We have 8 crystals that contain cadmium and want one with a formation energy of −0.49 eV/atom, give or take 0.07 eV/atom. The formation energy is calculated with SevenNet-0, using SevenNet 0.13.0, for one crystal at a time. Before starting, it helps to look at what is already known. The volume per atom of each candidate has been calculated before and is given below.

```
candidate          volume per atom (Å³)
Cd2SbBr (P3m1)                    36.19
CdHg3S4 (P3m1)                    26.93
CdGeCO (R3m)                      15.87
Cd2SeSO8 (Pm)                     13.74
Mg3CdSiSnO8 (R3m)                 11.44
TiCdSO2 (P4/mmm)                  14.75
Mg2ZnCdO4 (P3m1)                  13.41
CaMg2CdSe4 (Cm)                   29.77
```

Among crystals that contain cadmium, a larger volume per atom has mostly gone with a higher formation energy in earlier results. This tells us where to look first.

1. Our first calculation is for Mg2ZnCdO4, with a result of −1.92 eV/atom.
2. The result is below the target, so the next candidate should have a larger volume per atom. We take CaMg2CdSe4, whose volume per atom is 29.77 Å³, and get −1.21 eV/atom.
3. That is too low, so we turn to a crystal with a larger volume per atom: Cd2SbBr, with 36.19 Å³. It gives −0.38 eV/atom.

After three runs, the search ends without a match. The results so far, together with the rule that guided the search, place the wanted crystal at a volume per atom between 29.77 Å³ and 36.19 Å³, but none of the untried candidates falls in that range. The closest result was that of Cd2SbBr, at −0.38 eV/atom.